The question here is at which pressure the volume per atom of YNbO4 (P-4m2) reaches 10.21 Å³, within 0.04 Å³. We answer it with LDA calculations in VASP. Runs can only be done at the following settings: 0, 5, 10, 15 and 20 GPa.

Starting at 10 GPa, we get 10.62 Å³.

So far the result is too high. The physics helps here: pressure lowers the volume per atom. Following that, we go to 20 GPa, which gives 10.23 Å³.

The target of 10.21 Å³ is met within the tolerance, and the search ends here.